Calculations with rev-vdW-DF2 in CP2K serve to find the number of layers that brings the electron affinity of WSe2 (P6_3/mmc) to 3.92 eV, to within 0.02 eV. Calculations are available only at 1, 2, 3 and 4 layers, so the answer must be chosen from these settings.

In the first run, at 1 layer, the value obtained is 3.63 eV.

A value below the target at the extreme first setting leaves only the settings on one side. Of these, 2 layers comes next and yields 3.80 eV.

A further step in the same direction, to 3 layers, gives 3.89 eV, the last one having fallen short of the target.

The last step went the right way but not far enough, so the next run goes further, to 4 layers. It gives 3.93 eV.

The target of 3.92 eV is thereby reached within the tolerance, after four runs in total.